**Picking a crystal by its maximum zone-centre phonon frequency without LO shift among crystals that contain arsenic**

Which of these 12 crystals that contain arsenic has a maximum zone-centre phonon frequency without LO shift of 432.9 cm⁻¹, within 8.0 cm⁻¹? We'll check them one by one, using SevenNet-l3i5 in SevenNet. First, the mean nearest-neighbour distance of each candidate. These come from earlier calculations.

| candidate | mean nearest-neighbour distance (Å) |
|---|---|
| Nb4AsP3 (Pmm2) | 2.5664 |
| LiAg2AsO4 (I-42m) | 1.9627 |
| Al8As3P5 (Pm) | 2.3952 |
| Sc5Al2As7 (C2/m) | 2.6716 |
| Al2Ga2InAs5 (Imm2) | 2.5042 |
| In4AsP3 (P3m1) | 2.5964 |
| In4SbAs3 (Cmmm) | 2.8756 |
| Al5Sb2As2P (Imm2) | 2.4973 |
| BiAsS4 (I4_1/a) | 2.3426 |
| BaLiAs (P-6m2) | 2.9188 |
| AlIn5As4N2 (Pmm2) | 2.3045 |
| Ga5AsP4 (Cm) | 2.3877 |

Earlier results on crystals that contain arsenic tell us something. Mean nearest-neighbour distances and maximum zone-centre phonon frequencies without LO shift mostly move in opposite directions there. A larger mean nearest-neighbour distance points to a lower maximum zone-centre phonon frequency without LO shift. That guides the search.

Let's begin with Al8As3P5. We get 410.4 cm⁻¹. That's below the target. We go for a smaller mean nearest-neighbour distance: BiAsS4, with 2.3426 Å. Result: 336.2 cm⁻¹. That's the wrong way for BiAsS4, even though the rule of thumb said otherwise. So the mean nearest-neighbour distance isn't everything. The search goes on. We need to go up, so we try AlIn5As4N2, whose mean nearest-neighbour distance of 2.3045 Å is smaller. The calculation gives 429.3 cm⁻¹. Good. This is the crystal we wanted.